## Locating a wanted minimum direct gap among crystals of three elements

Calculations with revTPSS in VASP 6.6.1 search 11 crystals of three elements for a minimum direct gap of 0.83 eV, within 0.06 eV, one candidate at a time. We take the geometries from an earlier relaxation with r2SCAN+D3(BJ). The table below lists the mean atomic mass of each candidate, which is already known.

```
candidate         mean atomic mass (u)
Ga3InSe4 (P3m1)                   80.0
Pt4SeS7 (P3m1)                    90.3
MoSeS (P-3m1)                     69.0
Ga3InTe4 (P3m1)                  104.3
Zr2Se3S (Cm)                      75.2
AuBiF4 (Cmmm)                     80.3
Mg2H2O3 (P-3m1)                   14.1
MgSn3O4 (Pmm2)                    55.6
ZrSn3Se8 (P-3m1)                  89.9
AuBiCl4 (Cmmm)                    91.3
ZrSn3S8 (C2/m)                    58.7
```

Earlier results for crystals of three elements show that those with a higher mean atomic mass mostly have a smaller minimum direct gap, and this guides the choice of the next candidate.

The first candidate is ZrSn3Se8, and its minimum direct gap is 0.29 eV. The result falls short of the target. We turn to a crystal with a lower mean atomic mass, Ga3InSe4 with 80.0 u, and obtain 0.86 eV. This matches the target of 0.83 eV, and the search stops after two runs.